**Finding the thickness of a film with (11-20) faces that gives Al2CS (R3m) a chosen electron affinity**

Suppose we need the electron affinity of Al2CS (R3m) to be 3.806 eV, within 0.020 eV. We find the thickness of a film with (11-20) faces that achieves this by calculating with PBE in VASP at one setting after another. Keep in mind that the search is limited to the settings 3.5, 6.9, 10.4 and 13.8 Å, because runs can only be carried out at these.

To start, we try 3.5 Å, which gives 3.025 eV. We started at the edge of the range of settings. That result was too low, which left only the settings on one side as candidates. Of these, 10.4 Å came next, with a result of 3.804 eV. The value is within the tolerance, which completes the search after two runs.